Which of 10 crystals that contain tellurium has a formation energy of -0.73 eV/atom, within 0.02 eV/atom? We calculate the formation energy for one candidate at a time with PBE+D3(BJ) in VASP. Known values of the mean nearest-neighbour distance from earlier calculations are given for all candidates in the table below.

| candidate | mean nearest-neighbour distance (Å) |
|---|---|
| Bi2Sb2Te3Se3 (Pm) | 2.946 |
| Pt2Te3S (P3m1) | 2.627 |
| V2TeSe3 (Pmn2_1) | 2.507 |
| PdPtTe2Se2 (Pm) | 2.600 |
| Sn4TeSeS6 (R3m) | 2.625 |
| MnBi2Te2Se2 (R3m) | 2.867 |
| WTeSe (P6_3mc) | 2.604 |
| PtMoTe2Se2 (P3m1) | 2.605 |
| Mo4TeSe4S3 (Pm) | 2.469 |
| NiSbTe4 (P2/m) | 2.697 |

Within crystals that contain tellurium, earlier results show that the formation energy is mostly higher when the mean nearest-neighbour distance is larger. Candidates are chosen with this in mind.

We start with PdPtTe2Se2 and obtain a formation energy of -0.36 eV/atom.

The value is too high. Mo4TeSe4S3, with a smaller mean nearest-neighbour distance of 2.469 Å, comes next and gives -0.74 eV/atom.

With this result the target of -0.73 eV/atom is met, and the search among the crystals is complete.